Which of 11 crystals that contain niobium has a volume per atom of 11.2 Å³, within 0.2 Å³? We calculate the volume per atom with PBE+U in VASP, one candidate after another.

The table below lists the known mean atomic mass of every candidate.

| candidate | structure | mean atomic mass (u) |
|---|---|---|
| YNb2CoO8 | P2/c | 38.47 |
| Mg2NbFeO6 | P2_1/m | 29.34 |
| NbNiO2F2 | C2/c | 36.93 |
| RbNb2NiO7 | Pmc2_1 | 40.18 |
| RbNb2CrO7 | Pmc2_1 | 39.57 |
| Ba3Nb2FeO9 | C2/m | 53.18 |
| SrNb2Mn2O9 | Cmc2_1 | 37.66 |
| Na2NbNi3O8 | R-3m | 31.64 |
| NbFeSb | half-Heusler | 90.17 |
| Li2Nb2Mn2O9 | C2/c | 30.24 |
| Sr6Nb2MnO12 | C2/m | 45.64 |

Earlier results establish a rule that holds for crystals that contain niobium: the mean atomic mass and the volume per atom mostly rise together. This rule steers the search.

1. The search starts at NbNiO2F2, whose volume per atom is 13.3 Å³.
2. To bring the result down, we take a crystal with a lower mean atomic mass, namely Mg2NbFeO6 at 29.34 u. Its result is 10.7 Å³.
3. From a linear estimate through the last two results, the target lies at a mean atomic mass of about 30.80 u. The closest remaining crystal, Li2Nb2Mn2O9 (30.24 u), gives 11.1 Å³.

This crystal meets the target of 11.2 Å³, and the search stops.